## Tuning the volume per atom of Si7Ge (P-4m2) by biaxial strain in the (001) plane

Which biaxial strain in the (001) plane gives Si7Ge (P-4m2) a volume per atom of 20.849 Å³? The tolerance is 0.040 Å³. Runs with revPBE in VASP settle this. Only the settings -3, -2, -1 and 0 % are available for runs.

Starting at 0 % gives a value of 21.100 Å³. The result up to now is too high. The relevant fact is that stretching a crystal usually gives it more volume. This points toward -2 %. At -2 % the value is 20.553 Å³. A straight line through the two latest points reaches the target at roughly -0.9 %. The setting -1 % comes closest. The run there gives 20.828 Å³. This value counts as a match for the target of 20.849 Å³. The search ends here.